The target is a density of 4.68 g/cm³ ± 0.01 g/cm³ for Y2Sc2Al3N7 (R-3m). The biaxial strain in the (0001) plane is varied, and each setting is evaluated with PBE in VASP. No settings other than 0, +1.2, +2.4 and +3.6 % are accessible in the calculations.

The first setting tested was +3.6 %, giving 4.51 g/cm³. Because stretching a crystal usually lowers its density, a result that is too low indicates on which side the next setting lies. +1.2 % was therefore run, giving 4.68 g/cm³. The target of 4.68 g/cm³ is thereby met within the tolerance, and the search was stopped.